Finding the share of Sn replaced by Hf that gives SnS2 (Fd-3m) a chosen density

Which share of Sn replaced by Hf gives SnS2 (Fd-3m) a density of 4.578 g/cm³, to within 0.080 g/cm³? PBEsol runs in VASP settle this. Only the settings 0, 25, 50, 75 and 100 % are available for runs.

Starting at 75 %, the result is 5.608 g/cm³. Since the value is too high and the direction is not yet known, the next run is at 25 %. It gives 4.766 g/cm³. The last step went the right way but not far enough. The next run, at 0 %, gives 4.375 g/cm³. Result: no setting qualifies. The neighbours 0 % and 25 % bracket 4.578 g/cm³ without reaching the tolerance. 25 % is nearer, with 4.766 g/cm³. On a straight line between them, 4.578 g/cm³ is reached at about 13 %.